A formation energy of −0.846 eV/atom, within 0.100 eV/atom, is the target of this search among 14 crystals that contain boron. For each candidate, the formation energy is obtained from a separate PBEsol calculation in Quantum ESPRESSO. Values of mean nearest-neighbour distance from earlier calculations are given for each candidate in the following table.

| candidate | structure | mean nearest-neighbour distance (Å) |
|---|---|---|
| Ti2TaB6 | R-3m | 1.959 |
| ZrVB4 | Immm | 1.975 |
| MgB2 | P6/mmm | 2.009 |
| BSbN2 | R3m | 1.729 |
| TaB2 | P6/mmm | 1.995 |
| LiBF4 | P-43m | 1.505 |
| NaCaBO3 | C2/c | 1.734 |
| Ru8Ge2BP | I4mm | 2.279 |
| AlInBN3 | P3m1 | 1.783 |
| VB2 | P6/mmm | 1.907 |
| B5Sb2AsP2 | R3m | 2.032 |
| InBO3 | R-3c | 1.538 |
| TaNbB2O8 | Pmma | 1.565 |
| Pt5B4 | P6_3/mmc | 2.128 |

For crystals that contain boron, it is known from earlier results that a larger mean nearest-neighbour distance is mostly accompanied by a higher formation energy. This trend is used to select the next candidate.

The first candidate is Ru8Ge2BP, for which a formation energy of 0.021 eV/atom is obtained. This result is above the target, so a crystal with a smaller mean nearest-neighbour distance is taken next: Pt5B4, whose mean nearest-neighbour distance is 2.128 Å. It gives −0.068 eV/atom. The last result exceeds the target. A candidate with a smaller mean nearest-neighbour distance is therefore calculated: ZrVB4 (1.975 Å), which yields −0.838 eV/atom. With this result inside the tolerance, the crystal is identified as the one sought, after three runs.